Task: find the biaxial strain in its plane at which the mean nearest-neighbour distance of NbWSe2S2 (single layer) reaches 2.457 Å, within 0.001 Å. Each run calculates the mean nearest-neighbour distance with PET-MAD-S 1.6 in UPET 0.3.1. Calculations can be run at -1.6, -0.8, 0, +0.8 and +1.6 % and at no other settings.

The first run, at 0 %, gives 2.466 Å.

It is known that stretching a crystal usually moves its atoms apart. As the value so far is too high, -1.6 % is chosen next and yields 2.457 Å. This is within the tolerance, so the search ends.